The task is to find the pressure at which SrCl2 (fluorite) has a lattice parameter a of 6.920 Å, to within 0.004 Å. The lattice parameter a is calculated with optB88-vdW in CP2K. Runs are possible at 0, 0.5, 1 and 1.5 GPa and at no other setting.

A first run is made at 0 GPa, and it gives 7.002 Å. It is known that pressure usually shortens the lattice parameters. Since the value so far is too high, this points the search toward 1 GPa, and that setting gives 6.945 Å. The linear estimate from the last two runs is about 1.44 GPa. The closest setting we can use is 1.5 GPa, and there the result is 6.918 Å. That result is close enough to 6.920 Å, and the search stops after three runs.

The table below lists every run described above, in the order in which it was made.

| pressure (GPa) | a (Å) |
|---|---|
| 0 | 7.002 |
| 1 | 6.945 |
| 1.5 | 6.918 |